Calculations with PBE in GPAW were used to find the strain along a shortest lattice vector under uniaxial stress at which the effective hole mass of ScBiSb2Te4Se2 (single layer) came to 0.969 mₑ, to within 0.020 mₑ. Runs were available for -1.5, 0, +1.5 and +3 %, and only for these.

Starting at +1.5 %, the calculation returned 0.921 mₑ. Since the result was too low and a single run gave no direction, a second run followed at 0 %. The result was 0.879 mₑ. From the last two runs, a linear estimate placed the target near +3.2 %. Since +3 % was the closest available setting, it was used, giving 0.978 mₑ. The search ended here, since the result was within the tolerance.